The question addressed here is which of 11 crystals of space group R-3m reaches a maximum zone-centre phonon frequency without LO shift of 317 cm⁻¹, allowing a deviation of 20 cm⁻¹. Candidates were calculated singly with MACE-MPA-0 in MACE.

For each candidate, the bulk modulus has already been calculated. These values are collected below.

```
candidate   bulk modulus (GPa)
ScZn2Al3O8               179.8
Hf2Al3Ir                 148.6
Zr3HfS8                   84.2
In2TeS                    33.0
Ni3Pd2                   184.8
MnCdO2                   146.9
Hf3Nb2C5                 294.8
Ge4SnSe5                  58.9
HfNbO4                   273.3
LiMnS2                    39.7
Co3PtGeS2                112.5
```

In earlier results for crystals of space group R-3m, crystals with a higher bulk modulus have mostly shown a higher maximum zone-centre phonon frequency without LO shift. This observation is used to choose among the candidates.

1. For Hf2Al3Ir, the first candidate, the calculated maximum zone-centre phonon frequency without LO shift is 390 cm⁻¹.
2. The value lies above the target. Zr3HfS8, whose bulk modulus is lower at 84.2 GPa, is therefore calculated next and gives 328 cm⁻¹.

The result falls within the tolerance, so this crystal is the one that was looked for, and the search ends after two runs.